At what biaxial strain in the (001) plane does the mean nearest-neighbour distance of GeSnO4 (Cmmm) come to 1.9241 Å, within a tolerance of 0.0020 Å? Calculations with rigid-ion Morse in LAMMPS are used to find out. For this question the available runs cover 0, +1, +2 and +3 % only.

At +2 %, the starting point, the calculation yields 1.9343 Å.

The value so far is too high, and since stretching a crystal usually moves its atoms apart, the next setting to try is 0 %, which gives 1.9142 Å.

By a linear estimate from the last two runs, the target should lie near +1.0 %. Using the closest available setting, +1 %, gives 1.9240 Å.

With this the result falls inside the tolerance, so no further runs are needed.